Here is the question. Which of these 9 crystals of four elements has an effective hole mass of 1.94 mₑ, within 0.05 mₑ? We calculate the effective hole mass one candidate at a time, with PBEsol in the unnamed plane-wave code.

We start from what earlier calculations give us. That is the band gap of every candidate, listed below.

| candidate | band gap (eV) |
|---|---|
| Sc2AlInO6 (P-6m2) | 2.5 |
| Zr2WMoO10 (Cm) | 0.8 |
| Ba2SiGeN4 (I-4) | 2.4 |
| Li2CdSnS4 (Pmn2_1) | 1.9 |
| LaLuAl2O6 (P-3m1) | 3.2 |
| ScAlInAs3 (Imm2) | 0.9 |
| Be4CdSe2S3 (R3m) | 2.1 |
| Sc2Ge2Te4Se (Cm) | 0.5 |
| Zn4Cd3SnO8 (Cm) | 0.7 |

Earlier results give us a hint for crystals of four elements. Those with a larger band gap mostly have a larger effective hole mass as well. We let this guide the choice.

The first candidate is ScAlInAs3. Its effective hole mass comes out at 0.61 mₑ. That is too low. So we want a crystal whose band gap is larger. We take LaLuAl2O6, with a band gap of 3.2 eV. It gives 1.96 mₑ. This meets 1.94 mₑ within the tolerance. So the search has found its crystal.